InCuBr4 (C2/m), volume per atom. Want 27.500 Å³, within 0.080 Å³. Will scan biaxial strain in the (100) plane. r2SCAN+D3(BJ) calculations in GPAW. Settings are limited to -2.4, -1.2, 0, +1.2 and +2.4 %. Other values cannot be run.

First run at 0 %: 26.721 Å³. +2.4 % is next, because stretching a crystal usually gives it more volume and the value so far is too low. It gives 27.555 Å³. This is within the tolerance of the target. The search ends. For exactly 27.500 Å³, interpolation gives about +2.24 %.